Target: a minimum direct gap of 2.297 eV ± 0.010 eV for PtO2 (CdI2 type). Setting varied: number of layers. Method: r2SCAN+D3(BJ), run in VASP. Only the settings 1, 2, 3 and 4 layers are available for runs.

Starting at 3 layers, the result is 2.321 eV. The value is above the target, but one run cannot show the direction. At 4 layers the result is 2.293 eV. This matches the target of 2.297 eV within the tolerance, so the search ends after two runs.